At what strain along [0001] under uniaxial stress does TaVC2 (R-3m) reach a density of 10.37 g/cm³, to within 0.01 g/cm³? To find out, we run PBE calculations in GPAW at several settings. The set of settings that can be run is fixed to 0, +0.75, +1.5 and +2.25 %.

Our first setting is +1.5 %, which gives 10.33 g/cm³.

The result so far is too low. Since stretching a crystal usually lowers its density, the next run moves to +0.75 %, which gives 10.37 g/cm³.

The result falls within the tolerance, which completes the search.